### Which strain along [100] under uniaxial stress brings Si3Ge3N8 (Pm) to the set volume per atom

Target: a volume per atom of 11.389 Å³ for Si3Ge3N8 (Pm), within 0.007 Å³, to be reached by adjusting the strain along [100] under uniaxial stress. Runs use PBEsol in VASP. Runs are possible only at -1.5, -0.75, 0, +0.75 and +1.5 %.

First run at +1.5 % gives 11.463 Å³. Next run: +0.75 %, chosen because the value is too high and stretching a crystal usually gives it more volume. It gives 11.427 Å³. A linear estimate from the last two runs points to about -0.04 %. The closest available setting, 0 %, gives 11.390 Å³. The search ends with this run, as the result lies within the tolerance.